We ask at which biaxial strain in the (001) plane the volume per atom of Si7Ge5 (Cm) reaches 21.507 Å³, within 0.020 Å³, and answer with MACE-MPA-0 calculations in MACE. We treat the settings as a discrete list: -1, -0.5, 0, +0.5 and +1 %. A run at any value outside this list is not possible.

The first run, at +0.5 %, gives 21.625 Å³. So far the result is too high. We know that stretching a crystal usually gives it more volume. This points us to 0 %, and the run there gives 21.507 Å³. With this value inside the tolerance, the search is complete after two runs.